**Screening crystals that contain tungsten for a target shear modulus**

The task is to identify which of 17 crystals that contain tungsten has a shear modulus of 166 GPa, within 5 GPa. The shear modulus is calculated with MACE-MPA-0 in MACE, one candidate at a time. The candidates and their formation energy, as known from earlier calculations, are given in the table below.

| candidate | formation energy (eV/atom) |
|---|---|
| MgWN2 (P6_3/mmc) | -0.7475 |
| AlWMoC (P3m1) | -0.0647 |
| WMo2N3 (Cmc2_1) | -0.3288 |
| NbWMo2 (Heusler) | -0.1034 |
| TaWMo2 (P2/m) | -0.0911 |
| TaW6 (C2/m) | -0.0549 |
| VW3Si8 (Cmmm) | -0.3847 |
| WSiGe (Ibam) | -0.1421 |
| Fe3W (Fm-3m) | 0.0705 |
| NbW4 (R-3m) | -0.0499 |
| W3MoB8 (P3m1) | -0.3816 |
| TaW2Mo3 (Cmm2) | -0.0443 |
| Hf4WC5 (R-3m) | -0.8158 |
| Co6WMo (P-6m2) | -0.0634 |
| CoRu2W (P4/mmm) | -0.0171 |
| TaNb2WC4 (P4/mmm) | -0.3795 |
| Cr2WMoSi8 (P-1) | -0.3483 |

Since earlier results for crystals that contain tungsten show a lower shear modulus mostly where the formation energy is higher, the candidates are chosen with this in view.

NbWMo2 is calculated first. Its shear modulus is 122 GPa. The value is below the target. A lower formation energy is therefore sought, and TaNb2WC4 (-0.3795 eV/atom) is calculated next, giving 177 GPa. A straight line through the last two results puts the target at a formation energy of about -0.3243 eV/atom. Of the remaining candidates, WMo2N3 comes closest, at -0.3288 eV/atom, and gives 219 GPa. The result for WMo2N3 moved away from the target, contrary to the rule of thumb. The formation energy is evidently not the only factor, and the search continues. Since the result is too high, the search moves to a higher formation energy. The candidate WSiGe, whose formation energy is -0.1421 eV/atom, gives 164 GPa. The search among the crystals is therefore complete, with this crystal meeting the target of 166 GPa.